**Crystals that contain boron: selection of a candidate by maximum zone-centre phonon frequency without LO shift**

Calculations with LDA, performed in the unnamed plane-wave code for one candidate at a time, are used to find which of 9 crystals that contain boron has a maximum zone-centre phonon frequency without LO shift of 1135.3 cm⁻¹ to within 20.0 cm⁻¹.

Earlier calculations provide the volume per atom for every candidate, as given in the following table.

```
candidate          volume per atom (Å³)
Ga3BSbP3 (Pmm2)                    19.0
BAs (zinc blende)                  13.2
CrB (Cmcm)                          7.9
BN (Fmm2)                           8.8
BN (wurtzite)                       5.8
Al3BN4 (P-43m)                      9.0
Al3BP4 (P-43m)                     17.6
VB (rock salt)                      9.3
AlBN2 (P3m1)                        8.0
```

Earlier results for crystals that contain boron show that those with a larger volume per atom mostly have a lower maximum zone-centre phonon frequency without LO shift. This guides the choice of candidates.

The first calculation, for AlBN2, gives 1034.6 cm⁻¹.

As the result falls short of the target, the next candidate should have a smaller volume per atom. BN (wurtzite), at 5.8 Å³, is chosen and yields 1135.3 cm⁻¹.

Accordingly, this is the crystal sought, and the search is concluded.